Locating the target effective electron mass in a screen of crystals that contain scandium

The task is to find, among 13 crystals that contain scandium, one with an effective electron mass of 2.189 mₑ within 0.080 mₑ. The effective electron mass is calculated with LDA in SIESTA 5.4.2, candidate by candidate. Structures come from an earlier relaxation with PBEsol.

Earlier calculations have already provided the minimum direct gap of every candidate:

```json
[
  {"candidate": "Sc3AlO6", "structure": "R3", "minimum direct gap (eV)": 4.4},
  {"candidate": "YScN2", "structure": "P3m1", "minimum direct gap (eV)": 1.9},
  {"candidate": "ScSbSe3", "structure": "Cc", "minimum direct gap (eV)": 0.9},
  {"candidate": "ScGa3O6", "structure": "R3", "minimum direct gap (eV)": 3.4},
  {"candidate": "Sc3In5N8", "structure": "P-42m", "minimum direct gap (eV)": 1.3},
  {"candidate": "Sc2SiGeO7", "structure": "Cm", "minimum direct gap (eV)": 4.5},
  {"candidate": "Sc2InN3", "structure": "P-3m1", "minimum direct gap (eV)": 2.0},
  {"candidate": "BaSc2HfO6", "structure": "P4/mmm", "minimum direct gap (eV)": 1.5},
  {"candidate": "ScTaPb2O6", "structure": "Pmm2", "minimum direct gap (eV)": 2.5},
  {"candidate": "ScInO3", "structure": "R-3", "minimum direct gap (eV)": 3.4},
  {"candidate": "YSc2Al3N6", "structure": "Cm", "minimum direct gap (eV)": 1.1},
  {"candidate": "ScTaO4", "structure": "P2_1", "minimum direct gap (eV)": 3.1},
  {"candidate": "ScAlInN3", "structure": "I4mm", "minimum direct gap (eV)": 0.8}
]
```

Earlier results show that for crystals that contain scandium the minimum direct gap and the effective electron mass mostly rise together: a larger minimum direct gap, a larger effective electron mass. The choice follows this rule.

The first candidate is ScTaO4, with an effective electron mass of 1.893 mₑ.

Too low. We move to a larger minimum direct gap and take ScGa3O6 (3.4 eV), which gives 0.318 mₑ.

With ScGa3O6, the value moved away from the target despite the guide, so minimum direct gap does not account for everything. Further candidates follow. Since the value is too low, we pick Sc2SiGeO7, whose minimum direct gap is larger at 4.5 eV. The result is 2.181 mₑ.

This crystal fits the target within tolerance, so the search stops here.